### Among crystals of three elements: a crystal with a target formation energy

For 14 crystals of three elements, a formation energy of −0.55 eV/atom is sought, within 0.09 eV/atom. One candidate at a time is calculated, using PBE+U in VASP 6.6.1. The mean atomic mass of each candidate is available beforehand. It is shown here.

```
candidate            mean atomic mass (u)
Eu2Al10Os3 (P4/mbm)                    76
LiMnF5 (C2/c)                          22
Co2CuO4 (Imma)                         35
Eu4Au7Sn9 (P-4m2)                     153
EuAl2Te4 (P4/nbm)                     102
Gd3Co2Ni7 (R-3m)                       83
CrCu3F6 (I4/mmm)                       36
EuAu3Ge (P4/nmm)                      163
Ni2Se3O8 (C2/c)                        37
Cs6Ni2O5 (C2/m)                        77
Mn2SiO5 (Cmc2_1)                       27
Cr2PtO5 (Cmcm)                         47
CrCdF5 (C2/c)                          37
VFe5O8 (C2/m)                          33
```

For crystals of three elements, earlier results indicate that mean atomic mass and formation energy mostly rise together. The candidates are chosen with this in mind.

The first candidate is CrCdF5. Its formation energy comes out as −2.80 eV/atom. This is too low. So a crystal with a higher mean atomic mass is taken next: EuAu3Ge, with 163 u. It gives −0.52 eV/atom. The crystal sought has therefore been found.